Among 8 films with (110) faces, we look for an electron affinity of 3.097 eV, within 0.060 eV, by computing one candidate at a time with PBE+D3 in SIESTA.

Earlier calculations provide the band gap of each candidate, listed in the following table.

```
candidate,crystal structure,film,band gap (eV)
InSb(110),zinc blende,4.7 Å,1.109
CdS(110),zinc blende,12.4 Å,1.683
Zn5Se3S2(110),–,"10 Å, S at the surface",1.945
CdO(110),zinc blende,3.6 Å,1.176
AlN(110),zinc blende,9.3 Å,2.663
H4BrN(110),P-43m,11.2 Å,4.013
ZnSe(110),–,"10 Å, Se at the surface",1.919
Zn5Se3O2(110),–,"10 Å, O at the surface",0.553
```

The choice of candidates follows a trend seen in earlier results for films with (110) faces. In these, a larger band gap usually comes with a smaller electron affinity. The first candidate is InSb(110), whose electron affinity comes out at 3.533 eV. To bring the value down, we move to CdS(110), which has a larger band gap (1.683 eV). Its result is 4.217 eV. With CdS(110), the value moves the wrong way, which shows that factors besides the band gap matter. We proceed with further candidates. A larger band gap should lower the result, so we calculate AlN(110), with 2.663 eV, and find 3.060 eV. The value matches the target of 3.097 eV within the tolerance, so this crystal ends the search after three runs.